**Identification of a crystal with a target electron affinity among films with (11-20) faces**

Calculations with r2SCAN in GPAW are used to search 11 films with (11-20) faces for one with an electron affinity of 3.90 eV, within 0.10 eV. Only one candidate is calculated at a time.

Earlier calculations provide the band gap for every candidate, as given in the following table.

| candidate | crystal structure | film | band gap (eV) |
|---|---|---|---|
| GaInTe2(11-20) | R-3m | 4.3 Å | 0.80 |
| Zn2CdSe3(11-20) | P3m1 | 6.1 Å | 2.18 |
| Ge2SnTe2Se(11-20) | P3m1 | 8.4 Å | 0.93 |
| Rb2PtC2(11-20) | P-3m1 | 11.0 Å | 0.97 |
| AlGa2Sb3(11-20) | P3m1 | 8.8 Å | 0.94 |
| NaBeAs(11-20) | P6_3/mmc | 9.6 Å | 1.94 |
| MgCdSeS(11-20) | P3m1 | 4.2 Å | 3.24 |
| MgGeN2(11-20) | R3m | 4.8 Å | 0.97 |
| Tl3AsSe3(11-20) | R3m | 14.7 Å | 1.30 |
| CsLuS2(11-20) | R-3m | 8.1 Å | 2.88 |
| ZnPbS2(11-20) | R3m | 3.9 Å | 2.26 |

Among films with (11-20) faces, a larger band gap has mostly been found to go with a smaller electron affinity. The choice of candidates is guided accordingly. GaInTe2(11-20) is calculated first. The result is 4.70 eV. As the result is too high, Tl3AsSe3(11-20) is taken next, its band gap of 1.30 eV being larger. The calculation gives 3.51 eV. The value lies below the target. A candidate with a smaller band gap is therefore needed, and Rb2PtC2(11-20), with 0.97 eV, is calculated, giving 1.00 eV. For Rb2PtC2(11-20), the value departs from the target instead of approaching it, which shows that the band gap is not the only factor. The search goes on. A value below the target calls for a crystal with a smaller band gap. The choice falls on Ge2SnTe2Se(11-20) (0.93 eV), which yields 4.06 eV. A value above the target calls for a crystal with a larger band gap. The choice falls on AlGa2Sb3(11-20) (0.94 eV), which yields 3.95 eV. This crystal is therefore the one sought, and the search is ended.